The question is which biaxial strain in the (001) plane brings the volume per atom of NiRuSi2 (P2_1) to 11.668 Å³ within 0.020 Å³. It is answered by runs with PBEsol in VASP 6.6.1. Runs are possible only at -3.6, -2.4, -1.2 and 0 %.

At 0 %, the first calculation gives 11.960 Å³. So far the value is too high. It is known that stretching a crystal usually gives it more volume. This points to -1.2 % as the next setting. The result is 11.812 Å³. A linear estimate from the last two runs puts the target at about -2.4 %. The closest setting on offer is -2.4 %. It gives 11.673 Å³. The result is close enough to the target. No further runs are needed.